A value of the thickness of a film with (110) faces is sought for which YCu (CsCl type) has a density of states near the Fermi level of 0.87 states/eV per atom, within 0.01 states/eV per atom. The density of states near the Fermi level is calculated with PBE using GPAW with local orbitals. Only the settings 7.4, 9.8, 12.3 and 14.8 Å can be used for runs.

A first calculation is made at 7.4 Å, with the result 0.94 states/eV per atom.

The first run was made at an extreme of the available settings, and the value obtained was too high. Only the settings on one side therefore remain, and 12.3 Å is taken next. It gives 0.82 states/eV per atom.

Since the target falls between the values obtained at 7.4 Å and 12.3 Å, a run is made at 9.8 Å, between them, giving 0.87 states/eV per atom.

The target of 0.87 states/eV per atom is thus reached within the tolerance, and the search ends here.